Among 8 crystals that contain fluorine, one with a volume per atom of 10.5 Å³, within 0.3 Å³, is sought. Candidates are calculated one at a time with SevenNet-0 in SevenNet 0.13.0. The mean atomic mass of each candidate is already known and is listed below.

| candidate | structure | mean atomic mass (u) |
|---|---|---|
| ZnHgF4 | I4_1/amd | 57.0 |
| MgF2 | Pa-3 | 20.8 |
| Ca3MgOF6 | Pmn2_1 | 25.0 |
| MgZnF4 | I4_1/amd | 27.6 |
| Rb2BrF | P4/mbm | 67.5 |
| NiCuF4 | Cmmm | 33.0 |
| KBiF6 | P4_2/mcm | 45.3 |
| BaCuF4 | Cmc2_1 | 46.1 |

In crystals that contain fluorine, as earlier results show, the volume per atom mostly rises with the mean atomic mass, being larger where the mean atomic mass is higher, and the choice follows this. The calculation for ZnHgF4, taken first, yields 12.7 Å³. Since the result is too high, BaCuF4 is taken next, with its lower mean atomic mass of 46.1 u. It gives 15.1 Å³. The rule of thumb fails for BaCuF4, whose result moved away from the target, so more than the mean atomic mass is at work. The search goes on. Since the result lies above the target, the next candidate should have a lower mean atomic mass. The choice is NiCuF4 (33.0 u), giving 11.6 Å³. Drawn through the last two results, a straight line meets the target at a mean atomic mass of about 28.9 u. Nearest among those left is MgZnF4, at 27.6 u. It yields 10.6 Å³. This is the crystal in question, and no further candidates need be examined.